At which pressure does the density of Si (diamond) reach 2.50 g/cm³, within 0.01 g/cm³? I answer this with r2SCAN+rVV10 calculations in VASP 6.6.1. For this exercise, runs are possible at 0, 2, 4, 6 and 8 GPa only.

I start at 0 GPa and get 2.33 g/cm³. With the value too low, I look at what we know: pressure raises the density. This points me to 2 GPa, and that run gives 2.37 g/cm³. A straight line through the last two runs reaches the target at about 8.5 GPa. The nearest setting available is 8 GPa, and it gives 2.50 g/cm³. The target is met at 8 GPa with 2.50 g/cm³, and I stop after three runs.